# Search over pressure for a target mean nearest-neighbour distance of GaB3Sb2As2 (P3m1)

At which pressure does the mean nearest-neighbour distance of GaB3Sb2As2 (P3m1) come to 2.15 Å, within 0.01 Å? I used PBEsol calculations in GPAW to find out. Only the settings 0, 4, 8 and 12 GPa are open to calculation here.

The first run, at 0 GPa, gives 2.18 Å. So far the value is too high. Since pressure usually brings the atoms closer together, I moved to 8 GPa, which gives 2.13 Å. The linear estimate from the last two runs is about 4.8 GPa. I used 4 GPa, the nearest setting available, and it gives 2.15 Å. With this result the search is finished, after three runs in total.